To determine the biaxial strain in the (110) plane that gives Co2PdPt (P4mm) a mean nearest-neighbour distance of 2.603 Å (within 0.006 Å), I performed calculations with EAM in LAMMPS 22 Jul 2025. Calculations are available only at the following settings: -3.6, -2.4, -1.2 and 0 %.

A first calculation at 0 % yields 2.618 Å.

It is known that stretching a crystal usually moves its atoms apart. With the current value too high, this points me towards -1.2 %, where the result is 2.587 Å. Between -1.2 % and 0 %, which are adjacent among the available settings, the result passes through 2.603 Å, but neither setting gives a value within the tolerance. I therefore report 0 % as the closest, with 2.618 Å. Linear interpolation places the target at about -0.6 %.